The lattice parameter c of Sr2IBr3 (P-6m2) as a function of share of Br replaced by Cl

We search for the share of Br replaced by Cl that brings the lattice parameter c of Sr2IBr3 (P-6m2) to 12.182 Å, with a tolerance of 0.003 Å. Each run uses r2SCAN in GPAW 26.7.0. The choice of settings is limited to 0, 33.3, 66.7 and 100 %.

At 66.7 %, the first calculation yields 12.172 Å.

The result falls short of the target. A second run at 100 % is needed to see the trend, and it yields 11.867 Å.

The last step went the wrong way. The next run, on the other side at 33.3 %, gives 12.182 Å.

The result lies within the tolerance, and the target of 12.182 Å is met after three runs.